Our aim is a crystal with a band gap of 0.794 eV, within 0.100 eV, among 13 crystals of space group Cm. We calculate candidates one after the other with LDA in SIESTA. These calculations start from structures that we relax beforehand with PBEsol.

Below, we list the mean atomic mass of each candidate, available before the search.

```
candidate,mean atomic mass (u)
GaIn3Sb3As,106.8
YSc3Si6N8O6,25.0
GaAlN2,31.2
MnCdTeSe,93.5
TiNi2Pt2Mo,108.6
WMo3N2,83.3
Ga3AlN4,36.5
NbVO4,34.6
Al3Ga2In3N8,42.3
Fe3CoPd3,78.0
Si9Ge,32.5
Fe3CoNi3,57.5
Mg2SiGeO6,24.5
```

The search relies on earlier results for crystals of space group Cm, in which a higher mean atomic mass mostly comes with a smaller band gap. First we calculate NbVO4 and obtain 0.000 eV. Too low. We therefore turn to Mg2SiGeO6, whose mean atomic mass is lower at 24.5 u, and obtain 3.224 eV. By linear estimate from the last two results, the target lies near a mean atomic mass of 32.1 u. The closest remaining candidate, Si9Ge at 32.5 u, gives 0.469 eV. The linear estimate through the last two points is a mean atomic mass of 31.6 u. The nearest candidate still open is GaAlN2, with 31.2 u. The result is 3.089 eV. The search ends without a match. The results so far and the rule that guides the search place the wanted crystal at a mean atomic mass between 31.2 u and 32.5 u, but none of the untried candidates falls in that range. The closest result is that of Si9Ge, at 0.469 eV.